This search asks which of 8 crystals of space group P4/mmm that contain platinum reaches a lattice parameter a of 3.60 Å, with a tolerance of 0.05 Å. The calculations use PBE+rVV10L in VASP and treat the candidates one by one. To guide the search, we use the mean atomic mass, which is already known for every candidate and is listed in the following table.

| candidate | mean atomic mass (u) |
|---|---|
| MnPt | 125.0 |
| Mn2FePt | 90.2 |
| FePt | 125.5 |
| Fe6NiPt | 73.6 |
| Ta3Pt5W2 | 188.6 |
| NiCu6Pt | 79.4 |
| Al2NiPt | 76.9 |
| NiPtMo6 | 103.7 |

We can let earlier results guide the search. Among crystals of space group P4/mmm that contain platinum, those with a higher mean atomic mass have mostly shown a smaller lattice parameter a. For NiPtMo6, the first candidate, the result is 3.92 Å. This is too high, so we next try a crystal with a higher mean atomic mass: FePt, whose mean atomic mass is 125.5 u. It gives 2.72 Å. This is too low, so we next try a crystal with a lower mean atomic mass: MnPt, whose mean atomic mass is 125.0 u. It gives 2.79 Å. At this point the search has come to an end without a match. Judging from the results so far and the rule that guided the search, the crystal we are looking for should have a mean atomic mass between 103.7 u and 125.0 u. However, none of the candidates we have not yet tried falls in that range, so there is nothing left to test. The closest result we obtained was that of NiPtMo6, at 3.92 Å, after three runs in total.